Among films with (110) faces, a crystal with the wanted electron affinity

The task is to find, among 9 films with (110) faces, a crystal with an electron affinity of 4.42 eV within 0.02 eV. We calculate one candidate after another with LDA, using GPAW 26.7.0. For the geometry, we rely on a prior relaxation with PBEsol.

The table below lists the band gap for each candidate, taken from earlier calculations.

```
candidate,crystal structure,film,band gap (eV)
AlCuSe2(110),I-42d,7.9 Å,1.3
GaCuSe2(110),I-42d,5.9 Å,0.6
Sc2Si2O7(110),C2/m,10.1 Å,4.1
ZrSiSeO3(110),–,"9 Å, Se at the surface",1.2
Ge2SnPb3Te6(110),–,"10 Å, Ge at the surface",0.4
Be5Sn5As4P6(110),–,"10 Å, As at the surface",0.2
Ga2SbP(110),–,"9 Å, P at the surface",0.3
GaAlN2(110),–,"10 Å, Al at the surface",0.6
Hg2SeS(110),Pmc2_1,3.7 Å,1.0
```

The choice follows a trend from earlier results. In films with (110) faces, the electron affinity is mostly smaller when the band gap is larger.

1. We begin the search with Sc2Si2O7(110). Its electron affinity comes out as 3.39 eV.
2. With the result below the target, we turn to a smaller band gap. The candidate ZrSiSeO3(110) has a band gap of 1.2 eV and gives 4.41 eV.

That is close enough to 4.42 eV, and the search ends with this crystal.